## The pressure at which MnSnO3 (R-3) reaches a target mean nearest-neighbour distance

The question here is which pressure gives MnSnO3 (R-3) a mean nearest-neighbour distance of 2.0329 Å, within 0.0010 Å. We calculate the mean nearest-neighbour distance with rigid-ion Morse, using LAMMPS 22 Jul 2025. The calculations are possible at 0, 2.5, 5 and 7.5 GPa and at no other setting.

The first run, at 0 GPa, gives 2.0429 Å.

So far the result is too high. We know that pressure usually brings the atoms closer together. This points to 2.5 GPa, which yields 2.0334 Å.

With 2.0334 Å at 2.5 GPa, the search reaches its target. It needs two runs.